This section finds, by GFN1-xTB calculations in tblite, the pressure at which the lattice parameter c of NbW3S8 (P-6m2) comes within 0.020 Å of 22.712 Å. Calculations are available only at 0, 0.5, 1 and 1.5 GPa.

At 0 GPa, the calculation yields 22.812 Å. It is known that pressure usually shortens the lattice parameters. As the value so far is too high, the search continued with 0.5 GPa. The result was 22.699 Å. This satisfies the tolerance for the target value 22.712 Å, and the search ends after two runs. Exactly 22.712 Å corresponds, by interpolation between the runs, to about 0.442 GPa.